Question: which of 12 crystals that contain bismuth has a mean nearest-neighbour distance of 2.68 Å, within 0.02 Å? The mean nearest-neighbour distance is calculated with r2SCAN+D3(BJ) in the unnamed code, one candidate at a time.

The mean atomic mass is known for all candidates and is given here.

<table>
<tr><th>candidate</th><th>mean atomic mass (u)</th></tr>
<tr><td>BiI (rock salt)</td><td>167.9</td></tr>
<tr><td>Bi2Se3 (R-3m)</td><td>131.0</td></tr>
<tr><td>BiSbS2I2 (Pmn2_1)</td><td>108.1</td></tr>
<tr><td>AuSn2Bi2 (C222)</td><td>170.5</td></tr>
<tr><td>AuBiCl4 (Cmmm)</td><td>91.3</td></tr>
<tr><td>BaAgBi (P6_3/mmc)</td><td>151.4</td></tr>
<tr><td>LaBiS2O (P4/nmm)</td><td>85.6</td></tr>
<tr><td>LuBiO4 (I4_1/a)</td><td>74.7</td></tr>
<tr><td>Lu2Bi2AsCl (P3m1)</td><td>146.4</td></tr>
<tr><td>Li9Bi2Sb (Immm)</td><td>50.2</td></tr>
<tr><td>Bi3SbTe3Se3 (Cm)</td><td>136.8</td></tr>
<tr><td>Bi4Te5Se (R3m)</td><td>155.3</td></tr>
</table>

For crystals that contain bismuth, mean atomic mass and mean nearest-neighbour distance mostly rise together: a higher mean atomic mass, a larger mean nearest-neighbour distance. This guides which candidate comes next.

The first candidate is BiSbS2I2. Its mean nearest-neighbour distance is 2.75 Å.

Above the target. A lower mean atomic mass is needed, so AuBiCl4 comes next, with 91.3 u. Its result is 2.67 Å.

That matches 2.68 Å. Search done after two runs.